Search over 13 crystals that contain gallium for a band gap of 3.9 eV, within 0.1 eV. Method: HSEsol. Program: VASP 6.6.1. One candidate per run. Before these calculations, all structures had been relaxed with PBE.

The table lists the mean atomic mass of all candidates, known beforehand.

| candidate | structure | mean atomic mass (u) |
|---|---|---|
| GaIn2As3 | Cm | 87 |
| GaAlN2 | P3m1 | 31 |
| GaAlSb2 | P-4m2 | 85 |
| AlGa2BiN4 | Pm | 54 |
| AlGaAg2S4 | Ama2 | 55 |
| GaIn2B3P3N3 | P31m | 39 |
| AlGaIn4As6 | Cm | 84 |
| Li2GaInO4 | P-3m1 | 33 |
| Al5Ga3B2As10 | R3m | 56 |
| Ga2SbAs | P3m1 | 84 |
| Al2GaInP4 | P-4m2 | 45 |
| AlGaAg2S4 | I-4 | 55 |
| Ga3SbP2 | P3m1 | 65 |

For crystals that contain gallium, earlier results indicate that the band gap is mostly smaller where the mean atomic mass is higher. The search uses this to decide which candidate to try.

Starting with Li2GaInO4 gives a band gap of 3.4 eV. That is too low. So the next candidate has a lower mean atomic mass: GaAlN2, with 31 u. It gives 4.0 eV. This crystal meets the target. Done.